## Finding the pressure that gives Cd2PbTe2Se (Imm2) a chosen density

Our target is a density of 6.488 g/cm³ for Cd2PbTe2Se (Imm2), with a tolerance of 0.040 g/cm³. The setting we vary is the pressure, and each run uses PBEsol in VASP 6.6.1. Calculations are available only at the following settings: 0, 2, 4 and 6 GPa.

The search begins with a run at 0 GPa, which gives 5.934 g/cm³. The current value is too low. Since pressure raises the density, the next setting has to lie on the side that corrects this, which is 2 GPa. It gives 6.220 g/cm³. Drawing a straight line through the last two results, we expect the target near 3.9 GPa. We run the closest available setting, 4 GPa, and get 6.472 g/cm³. The result is within the tolerance, which ends the search.